# Young's modulus across crystals of space group Pm: looking for a match

Using PET-MAD-S 1.6 in UPET, I compute the Young's modulus of one candidate after another among 10 crystals of space group Pm until one is at 104.0 GPa to within 7.0 GPa. Listing the mean nearest-neighbour distance of each candidate, taken from calculations done before:

| candidate | mean nearest-neighbour distance (Å) |
|---|---|
| TiVW2C2 | 2.0792 |
| MgZnCd6Hg2Te10 | 2.7940 |
| Sn2Te2SeS | 2.7600 |
| HfNb3Si2Ge2 | 2.5499 |
| Mg2ZnCdSe4 | 2.5260 |
| Al2Ga3InAs4P2 | 2.4184 |
| Cs4Hg2TeS3 | 2.8607 |
| Cd2Hg2TeSeS2 | 2.6144 |
| Hf3Pt4Si | 2.5771 |
| AlGaInAs2P | 2.4390 |

For crystals of space group Pm, earlier results suggest that when the mean nearest-neighbour distance is larger, the Young's modulus is mostly lower. That guides my next pick.

Starting with AlGaInAs2P, I get a Young's modulus of 92.5 GPa. Too low. I moved to Al2Ga3InAs4P2, whose mean nearest-neighbour distance is smaller (2.4184 Å), and got 99.4 GPa. That matches 104.0 GPa within tolerance, so I have my crystal.